We calculate the bulk modulus of 13 crystals that contain gallium one after the other with MACE-MPA-0 in MACE 0.3.16, until a value lies within 3.00 GPa of 103.26 GPa.

Earlier calculations give the volume per atom of each candidate, listed below.

| candidate | structure | volume per atom (Å³) |
|---|---|---|
| RbGaSiO4 | P6_3 | 16.197 |
| GaInBP3 | Cm | 19.114 |
| AlGa4BSb6 | Cm | 27.741 |
| LuGa3 | Cu3Au type | 18.639 |
| Al4Ga4As5PN2 | Cm | 19.451 |
| GaBPN | P3m1 | 12.168 |
| Sc2AlGaIn2N6 | Cm | 13.807 |
| GaCuHg2Se3S | Cc | 25.558 |
| AlGa6InAs8 | Pm | 24.357 |
| Al2Ga2Sb3P | P-4m2 | 27.409 |
| ScAlGa2N4 | R3m | 9.830 |
| GaAlSb2 | P3m1 | 29.858 |
| Al7GaNi4 | R3m | 15.216 |

Earlier results for crystals that contain gallium show that those with a larger volume per atom mostly have a lower bulk modulus. This guides the choice of candidates.

First, RbGaSiO4 is calculated. Its bulk modulus is 60.95 GPa. The result falls short of the target. Moving to a smaller volume per atom, we take ScAlGa2N4 (9.830 Å³), which gives 217.64 GPa. The last two results, on a straight line, place the target near a volume per atom of 14.478 Å³. We take Sc2AlGaIn2N6, the closest of the rest at 13.807 Å³, and obtain 129.41 GPa. A straight line through the last two results puts the target at a volume per atom of about 14.986 Å³. Of the remaining crystals, Al7GaNi4 comes nearest (15.216 Å³) and gives 106.22 GPa. This is the crystal the search was looking for.